Finding which of the 12 crystals that contain tellurium has a formation energy of -0.49 eV/atom, within 0.01 eV/atom, meant calculating the candidates one after the other, which I did with PET-OMat-S+D3(BJ) in UPET.

Each candidate's mean nearest-neighbour distance was already available from earlier calculations, and the table below lists them.

| candidate | structure | mean nearest-neighbour distance (Å) |
|---|---|---|
| Re3Te2Se2Br | P-1 | 2.57 |
| Al5Ga3Te2Se3S3 | P3m1 | 2.46 |
| GaTe | P-6m2 | 2.57 |
| Bi6Sb2Te10SeS | P1 | 2.98 |
| In6TeSe3S2 | Cm | 2.63 |
| Hg4TeSe3 | P-43m | 2.71 |
| GaIn3Te4 | P3m1 | 2.76 |
| Mg2ZnAl3Sb3Te3 | Cm | 2.67 |
| Bi4AsTe2Se2Br | Cm | 2.89 |
| Cd4Te3Se | Cm | 2.74 |
| As2Te2Se | R-3m | 2.80 |
| Zn3CdTe2S2 | P3m1 | 2.47 |

Among crystals that contain tellurium, a larger mean nearest-neighbour distance has mostly gone with a higher formation energy in earlier results, which helped decide which candidate to try.

1. The search began with GaTe, at -0.31 eV/atom.
2. Being too high, the result pointed to a crystal with a smaller mean nearest-neighbour distance. That was Al5Ga3Te2Se3S3, at 2.46 Å, with a result of -0.56 eV/atom.
3. On a straight line through the previous two points the target falls at a mean nearest-neighbour distance of about 2.49 Å. Taking the nearest candidate left, Zn3CdTe2S2 (2.47 Å), gave -0.49 eV/atom.

This is therefore the crystal the search was meant to find, reached after three runs.